**A crystal of required ionisation energy, sought among films with (0001) faces**

This entry seeks a crystal with an ionisation energy of 4.465 eV, within 0.090 eV, among 10 films with (0001) faces. Each candidate is calculated in turn with PBEsol, using Quantum ESPRESSO 7.5. All structures used here had first been relaxed with PBE.

Earlier calculations give the band gap of every candidate, as set out in the following table.

| candidate | crystal structure | film | band gap (eV) |
|---|---|---|---|
| MgO(0001) | P6_3/mmc | 12.7 Å | 3.26 |
| Si(0001) | P6_3/mmc | 19.1 Å, H-capped | 0.51 |
| In2O3(0001) | R-3c | 7.4 Å | 1.46 |
| Al2O3(0001) | R-3c | 8.7 Å | 4.66 |
| K3P(0001) | P6_3/mmc | 15.2 Å | 0.24 |
| SnO2(0001) | P3_121 | 12.8 Å | 1.42 |
| MgSiO3(0001) | R-3 | 9.1 Å | 4.08 |
| Ge15Sb2N18(0001) | – | 8 Å, Sb at the surface | 0.70 |
| Ge3N4(0001) | – | 8 Å, N at the surface | 0.68 |
| Ge15As2N18(0001) | – | 8 Å, As at the surface | 0.89 |

For films with (0001) faces, earlier calculations indicate that the ionisation energy is mostly higher where the band gap is larger. The selection of candidates follows this trend. For In2O3(0001), the first candidate, the ionisation energy comes out at 6.646 eV. The result exceeds the target. The next candidate is therefore K3P(0001), whose band gap is smaller at 0.24 eV, and it yields 2.115 eV. A linear estimate from the last two results places the target near a band gap of 0.87 eV. The closest remaining candidate is Ge15As2N18(0001), at 0.89 eV, which yields 5.554 eV. A straight line through the last two results puts the target at a band gap of about 0.68 eV. Of the candidates left, Ge3N4(0001) comes nearest (0.68 eV), and it gives 5.972 eV. Ge3N4(0001) does not follow the expected tendency: its result moves away from the target, so factors other than the band gap play a part. With the result above the target, Si(0001) follows, having a band gap of 0.51 eV, which is smaller. Its result is 4.457 eV. The result falls within the tolerance of the target, so this is the crystal being sought.